At which biaxial strain in the (111) plane does the density of Pd (fcc) reach 11.83 g/cm³, within 0.02 g/cm³? I answer this with r2SCAN calculations in GPAW 26.7.0. The available settings are -1.5, -0.75, 0, +0.75 and +1.5 %, and I have no runs between them.

The first run, at +0.75 %, gives 11.67 g/cm³. Because stretching a crystal usually lowers its density and the current value is too low, the next setting to try is 0 %. It gives 11.75 g/cm³. A linear estimate gives about -0.75 %. The nearest setting to that is -0.75 %, where the result is 11.83 g/cm³. That is close enough to the target of 11.83 g/cm³, and the search ends here.

I collect the runs from this section in the following table, in chronological order.

| strain (%) | density (g/cm³) |
|---|---|
| 0.75 | 11.67 |
| 0 | 11.75 |
| -0.75 | 11.83 |